### Pressure and the mean nearest-neighbour distance of GeBi2Te2Se2 (R-3m)

This section asks one question. What pressure gives GeBi2Te2Se2 (R-3m) a mean nearest-neighbour distance of 2.8690 Å, within 0.0030 Å? Runs with LDA in CP2K 2026.2 settle it. The calculations can be done at 0, 2, 4 and 6 GPa only.

The search begins at 0 GPa, with a result of 2.8887 Å.

A value that is too high calls for a change of setting. Since pressure usually brings the atoms closer together, the change went toward 4 GPa. This gave 2.8484 Å.

The last two runs suggest, on a straight line, about 2.0 GPa. So the next run is at 2 GPa, the nearest setting. It gives 2.8678 Å.

This matches the target within the tolerance, so the search ends after three runs.

The table below lists all runs in the order they were made.

| pressure (GPa) | mean nearest-neighbour distance (Å) |
|---|---|
| 0 | 2.8887 |
| 4 | 2.8484 |
| 2 | 2.8678 |